Among 10 crystals that contain magnesium, we want one whose formation energy comes to -2.1635 eV/atom, within 0.0900 eV/atom. The calculations use PBEsol in SIESTA 5.4.2, one candidate at a time.

From earlier calculations we already know the mean nearest-neighbour distance of each candidate. Here they are:

```
candidate,mean nearest-neighbour distance (Å)
Mg3Sn (Cmmm),3.16
Mg2SiSnAs4 (I-4),2.47
MgGeN2 (R-3m),2.10
MgNi4S6 (R-3),2.31
MgZnO2 (P-4m2),1.98
MgScNO (P4/mmm),2.19
MgSiAs2 (R-3m),2.61
Mg5HgO6 (P4/mmm),2.10
Mg3Cd5O8 (Pm),2.08
MgZnF4 (P-42_1m),2.01
```

For crystals that contain magnesium, a larger mean nearest-neighbour distance mostly goes with a higher formation energy, as earlier results show. That helps us decide which candidate to try. We begin with Mg3Sn, and the result is -0.1183 eV/atom. Too high. So we look for a smaller mean nearest-neighbour distance and choose Mg2SiSnAs4, at 2.47 Å. Its result is -0.2721 eV/atom. To bring the value down, we go to a crystal with a smaller mean nearest-neighbour distance: MgZnO2, at 1.98 Å. This gives -2.2025 eV/atom. This crystal matches the target of -2.1635 eV/atom, so we are done after three runs.